Target: mean nearest-neighbour distance of Ti2VMoN2 (Imm2) at 2.0026 Å ± 0.0006 Å. Variable: strain along [010] under uniaxial stress. Method PET-OMat-S, program UPET. Runs are available only at -1, 0, +1 and +2 %.

The first calculation, at 0 %, gives 2.0006 Å.

Too low. One run does not show the direction, so a second run at +2 %: 1.9954 Å.

Estimate by straight line: −0.8 %. Next run at −1 %: 2.0038 Å.

No setting meets the tolerance. −1 % and 0 % are neighbouring settings and the target of 2.0026 Å lies between their results, but neither is close enough. Closest: −1 %, at 2.0038 Å. Linear interpolation between the two reaches the target at about −0.6 %.